At which strain along [001] under uniaxial stress does the band gap of BAs (zinc blende) reach 1.205 eV, within 0.010 eV? Calculations with r2SCAN in GPAW answer this. Calculations are available only at the following settings: 0, +0.8, +1.6 and +2.4 %.

A first calculation at 0 % yields 1.380 eV. Starting at an extreme setting gave a value above the target. The remaining candidates therefore all lie on one side, and +0.8 % is tried next. The result is 1.310 eV. The direction was right, the step too small. A run at +2.4 %, further on, gives 1.176 eV. The runs at +0.8 % and +2.4 % lie on either side of the target. At +1.6 %, in between, we obtain 1.242 eV. Between the neighbouring settings +1.6 % and +2.4 % the result passes the target value of 1.205 eV, but neither lies within the tolerance. The best available setting is +2.4 %, which gives 1.176 eV. Interpolating linearly puts the target at about +2.05 %.